The question addressed is which of 10 crystals of space group C2/m reaches a Young's modulus of 49.1 GPa, within 9.0 GPa. The Young's modulus is obtained candidate by candidate from SevenNet-0 calculations in SevenNet.

The mean nearest-neighbour distance of each candidate is known from earlier calculations and is listed below.

```
candidate   mean nearest-neighbour distance (Å)
Sc4AlInN6                                  2.18
LaScCu2O4                                  1.94
TaNbAl2Se8                                 2.52
Cd2Pb3Se5                                  2.88
Ta8Nb2B5                                   2.26
In2Pd3Bi2                                  2.80
Ba2LaVO6                                   2.15
Zr3Ti2N5                                   2.19
Li3AlGa2S6                                 2.49
ScInO3                                     2.07
```

Since earlier results for crystals of space group C2/m show a lower Young's modulus mostly where the mean nearest-neighbour distance is larger, the candidates are chosen with this in view.

For Sc4AlInN6, the first candidate, the Young's modulus comes out as 281.0 GPa.

This is too high, so a crystal with a larger mean nearest-neighbour distance is taken next. The choice is Cd2Pb3Se5, with a mean nearest-neighbour distance of 2.88 Å, and it gives 54.5 GPa.

The search among the crystals is therefore complete, with this crystal meeting the target of 49.1 GPa.